Selecting one of the crystals that contain oxygen by its minimum direct gap

The search covered 13 crystals that contain oxygen, and the aim was a minimum direct gap of 1.287 eV, within 0.200 eV. The minimum direct gap was obtained for each candidate in turn with PBE in VASP 6.6.1. The formation energy of each candidate was known from earlier calculations and is listed in the following table.

```
candidate         structure  formation energy (eV/atom)
LaScO3     cubic perovskite                      -3.343
ZrTiSn2O6            P4/mmm                      -2.261
Si3CO8                 Fmm2                      -2.232
LuScAl2O6               R32                      -3.240
SrMgO2                 Pnma                      -2.641
Ca2SnO4                Pbam                      -2.494
Zn5CdO6               P-4m2                      -1.348
Zr3SiO8               P-4m2                      -2.930
Ba3Sn2O7             I4/mmm                      -2.301
SiGeO4                 Pnc2                      -2.046
AlInAg2O4             P-6m2                      -1.428
MgSiO3                 C2/c                      -2.825
GaCuC2O6                R-3                      -1.257
```

Previous results had indicated that, among crystals that contain oxygen, a higher formation energy usually meant a smaller minimum direct gap, and candidates were chosen with this in view.

The first candidate was SrMgO2, whose minimum direct gap came out at 3.503 eV.

This was too high, so a crystal with a higher formation energy was taken next: AlInAg2O4, whose formation energy was -1.428 eV/atom. It gave 1.150 eV.

With this, the crystal in question had been found, and the search concluded.